The goal: among 9 crystals that contain tantalum, find a density of states near the Fermi level of 0.123 states/eV per atom. Within 0.010 states/eV per atom is fine. The density of states near the Fermi level comes from LDA, run in GPAW, candidate by candidate. Earlier calculations gave the mean nearest-neighbour distance for every candidate. The table lists them.

| candidate | structure | mean nearest-neighbour distance (Å) |
|---|---|---|
| TiTaNb2 | Heusler | 2.791 |
| TaW | Cmmm | 2.743 |
| TaMo3 | Cmmm | 2.684 |
| TaMo7 | C2/m | 2.693 |
| TaS2 | R-3m | 2.442 |
| HfTaSi2 | P4/mmm | 2.576 |
| TiTaAl6 | Cmmm | 2.672 |
| TaV2N3 | R32 | 2.073 |
| TaMo5 | P2/m | 2.681 |

We look at earlier results for crystals that contain tantalum. Those with a larger mean nearest-neighbour distance mostly show a higher density of states near the Fermi level. So we choose with that in mind.

Start with HfTaSi2. It comes out at 0.533 states/eV per atom. The value is too high, so we move to a smaller mean nearest-neighbour distance. We take TaS2 (2.442 Å) and get 0.466 states/eV per atom. Too high. So next we want a smaller mean nearest-neighbour distance. That's TaV2N3, at 2.073 Å. It gives 0.128 states/eV per atom. That is close enough to 0.123 states/eV per atom. We are done after three runs.